This search covers 10 crystals of two elements. The target is a minimum direct gap of 5.74 eV, within 0.20 eV, calculated with LAK in VASP for one candidate at a time. The crystal structures had been relaxed beforehand with a different method, PBE.

For all candidates the mean atomic mass is known in advance, as listed here.

| candidate | mean atomic mass (u) |
|---|---|
| MgSe (rock salt) | 51.64 |
| SiO2 (P4_32_12) | 20.03 |
| TiO2 (Pnma) | 26.62 |
| InN (rock salt) | 64.41 |
| ZnSe (P6_3mc) | 72.18 |
| SiO2 (Pbcn) | 20.03 |
| Si9C (I-4m2) | 26.48 |
| SiO2 (P4_12_12) | 20.03 |
| Li2As3 (C2/m) | 47.73 |
| ScN (rock salt) | 29.48 |

The choice is guided by earlier results for crystals of two elements: in these, a higher mean atomic mass mostly accompanies a smaller minimum direct gap.

For the first candidate, ScN, the minimum direct gap is found to be 1.53 eV. Since the result is too low, SiO2 (P4_32_12) is chosen next for its lower mean atomic mass of 20.03 u. The result is 5.80 eV. With the target at 5.74 eV, this result is close enough, and the search concludes with this crystal.